ScAlInN3 (P3m1): strain along [11-20] under uniaxial stress required for a given volume per atom

For ScAlInN3 (P3m1), the strain along [11-20] under uniaxial stress giving a volume per atom of 10.760 Å³, to within 0.006 Å³, was sought through a series of calculations with PBEsol in the unnamed plane-wave code. At no setting other than -0.75, 0, +0.75 and +1.5 % was a run possible.

Starting at 0 %, the calculation returned 10.675 Å³. It was known that stretching a crystal usually gives it more volume. As the value was too low, +1.5 % was chosen next, and it gave 10.760 Å³. This met the tolerance, and the search stopped after two runs.